## Finding the share of Zn replaced by Mg that gives ZnAlSbTe (R3m) the wanted Poisson's ratio

So, for ZnAlSbTe (R3m), we're looking for the share of Zn replaced by Mg where the Poisson's ratio comes out at 0.322, within 0.002. Each run is a PET-OMat-S+D3(BJ) calculation in UPET 0.3.1. The runs available to us cover 0, 33.3, 66.7 and 100 %, and nothing in between.

Our first run is at 66.7 %, and it returns 0.306. Lower than we want. A single run can't show the direction, so we take 0 % next and get 0.281. Wrong direction. The next run is on the other side, at 100 %, which gives 0.321. That is within the tolerance, so we stop.